## Adjusting the share of W replaced by Se to set the lattice parameter c of WO3 (R-3c)

Using PBEsol in VASP 6.6.1, we seek the share of W replaced by Se for which the lattice parameter c of WO3 (R-3c) comes to 12.2840 Å, allowing a tolerance of 0.0400 Å. Because the runs could be performed only at 0, 25, 50, 75 and 100 %, the search for the wanted value is restricted to these settings.

The first run, at 50 %, gives 12.7081 Å. This is too high, and a single run does not show which way to go, so a second run is made at 0 %. It gives 13.1881 Å. A straight line through the last two runs reaches the target at about 94 %. The nearest available setting is 100 %, which gives 12.2898 Å. This meets the target of 12.2840 Å within the tolerance, and the search stops.